Which biaxial strain in the (010) plane brings the volume per atom of In5As3P2 (Imm2) to 27.784 Å³, give or take 0.040 Å³? The answer comes from r2SCAN calculations in GPAW 26.7.0. Results are available for -0.75, 0, +0.75 and +1.5 %, and nowhere in between.

First, at 0 %: 27.234 Å³. So far the result is too low, and stretching a crystal usually gives it more volume. This points to +0.75 % as the next setting. It gives 27.505 Å³. The last two runs, joined by a straight line, point to about +1.52 %. The nearest setting available is +1.5 %, and it gives 27.786 Å³. With the target of 27.784 Å³ met within the tolerance, the search ends.

Each run mentioned so far is given below, in order of execution.

```
strain (%)	volume per atom (Å³)
0	27.234
0.75	27.505
1.5	27.786
```